Finding the pressure at which MoP (WC type) reaches a target mean nearest-neighbour distance

At which pressure does the mean nearest-neighbour distance of MoP (WC type) reach 2.445 Å, within 0.001 Å? This question is answered by calculations with vdW-DF-C09 in SIESTA 5.4.2. Each run must use one of the following settings: 0, 2, 4 and 6 GPa.

The first run, at 0 GPa, gives 2.451 Å. The value obtained so far is too high. Since pressure usually brings the atoms closer together, the next run uses 4 GPa, which gives 2.438 Å. A straight line through the last two runs reaches the target at about 1.8 GPa. The nearest available setting is 2 GPa, which gives 2.445 Å. This meets the target: at 2 GPa, the value is 2.445 Å.